Search among crystals that contain gallium for a given maximum zone-centre phonon frequency without LO shift

This search covers 9 crystals that contain gallium. The target maximum zone-centre phonon frequency without LO shift is 716.01 cm⁻¹, within 20.00 cm⁻¹. Candidates are calculated one after the other with HSE06 in the unnamed plane-wave code.

For each candidate, earlier calculations provide the volume per atom. These values are listed below.

```
candidate          volume per atom (Å³)
ScGaO3 (R-3c)                     10.28
La3GaO (Pm-3m)                    25.04
LiGaS2 (I-42d)                    20.03
TaNbGa2O8 (P2)                    10.57
Ga2Se3 (I4_1md)                   28.54
Hf2GaC (P6_3/mmc)                 16.33
Ga2Te5 (I4/m)                     32.61
V2GaC (R3m)                       11.53
SrGa2Ag3 (P6/mmm)                 21.36
```

The choice uses a trend seen before in crystals that contain gallium. Crystals of this kind with a larger volume per atom mostly have a lower maximum zone-centre phonon frequency without LO shift.

The first candidate, Ga2Se3, gives 306.95 cm⁻¹.

Below the target. Next candidate: Hf2GaC, with a smaller volume per atom of 16.33 Å³. Result: 615.28 cm⁻¹.

A straight line through the last two results puts the target at a volume per atom of about 12.34 Å³. Of the candidates left, V2GaC comes nearest with 11.53 Å³, and it gives 707.74 cm⁻¹.

This crystal is the one sought. The search ends.